Target: a mean nearest-neighbour distance of 2.5216 Å for Ga2In2SbP3 (Cm), within 0.0030 Å. To get there, the biaxial strain in the (010) plane is changed and each run is calculated in MACE with MACE-MPA-0. Calculations are limited to -3, -1.5, 0, +1.5 and +3 %.

The first setting tried is 0 %, which gives 2.5070 Å. Current value too low. As stretching a crystal usually moves its atoms apart, +1.5 % is the setting to try now. It gives 2.5200 Å. Target reached, and the search ends after two runs.